The density of Mg4SiGeO8 (P3m1) should reach 3.31 g/cm³, within 0.01 g/cm³. The biaxial strain in the (0001) plane needed for this is found by MACE-MPA-0 calculations in MACE. Runs can be made at -1.5, 0, +1.5 and +3 % and at no other settings.

A first run at +1.5 % gives 3.39 g/cm³.

The result so far is too high. The search continues on the side indicated by the fact that stretching a crystal usually lowers its density, with +3 % giving 3.31 g/cm³.

This lies within the tolerance, and the search is complete.